At which thickness of a film with (11-20) faces does the band gap of HgSnCO (R3m) reach 0.813 eV, within 0.040 eV? We answer this with r2SCANh calculations in the unnamed plane-wave code. These calculations start from structures relaxed with PBE. Runs can be carried out only at 3.6, 7.2, 10.9 and 14.5 Å, with no intermediate settings.

The search begins at 10.9 Å, with a result of 1.038 eV. This is too high, and one run does not show which direction lowers it. A second run at 3.6 Å gives 1.537 eV.

Since the value moved away from the target, the search turns to 14.5 Å, which returns 0.818 eV. This value falls inside the tolerance, which concludes the search.